Finding the biaxial strain in the (001) plane that gives HfSi2SnO8 (I-4m2) a chosen minimum direct gap

Which biaxial strain in the (001) plane gives HfSi2SnO8 (I-4m2) a minimum direct gap of 3.28 eV? A deviation of up to 0.03 eV is accepted. The minimum direct gap is calculated with r2SCAN in VASP 6.6.1. PBE was used for the relaxation that preceded these calculations. Only -3.6, -2.4, -1.2 and 0 % are open to calculation.

Start at 0 %. This gives 3.21 eV. The value from the first run is too low. That run used an extreme setting, so every remaining setting lies on one side. We try -1.2 % next and get 3.37 eV. Between -1.2 % and 0 % there is no further setting to try. Their results enclose 3.28 eV but lie outside the tolerance. 0 % comes closest, with 3.21 eV. Interpolating gives roughly -0.5 %.